How to set the pressure so that Si5Sn (Imm2) reaches a chosen maximum zone-centre phonon frequency without LO shift

To find the pressure that brings the maximum zone-centre phonon frequency without LO shift of Si5Sn (Imm2) to 500 cm⁻¹ (within 1 cm⁻¹), I ran a series of PBEsol calculations with VASP 6.6.1. Only the following settings are available for the runs: 0, 0.5, 1 and 1.5 GPa.

The first run, at 1.5 GPa, gives 507 cm⁻¹. Too high on the first try, and that try was already at one end of the range. So the remaining candidates all lie on one side, and the next run uses 1 GPa, giving 503 cm⁻¹.

A linear estimate from the last two runs says about 0.62 GPa. So the next run is at 0.5 GPa, the nearest available, giving 500 cm⁻¹. The result is within the tolerance around the target, which ends the search after three runs.